Among 9 crystals of space group P-43m, one with a volume per atom of 11.47 Å³, within 0.90 Å³, is sought. The volume per atom is calculated for one candidate after another with PBE in VASP 6.6.1. For every candidate, the mean atomic mass is already available, as listed below.

| candidate | mean atomic mass (u) |
|---|---|
| Sr4Er | 104 |
| Mg4S | 26 |
| Al4AsN3 | 28 |
| Mg3CdTe4 | 87 |
| Ge3S4 | 49 |
| Al4N3 | 21 |
| TiMoSe4 | 77 |
| W3N4 | 87 |
| Zn3BH4 | 26 |

Among crystals of space group P-43m, a larger volume per atom is mostly seen where the mean atomic mass is higher, according to earlier results. This guides the selection.

The search starts with Sr4Er, giving 56.72 Å³. This is too high, so a crystal with a lower mean atomic mass is taken next: Al4N3, with 21 u. It gives 12.02 Å³. This crystal matches the target of 11.47 Å³, and the search is stopped.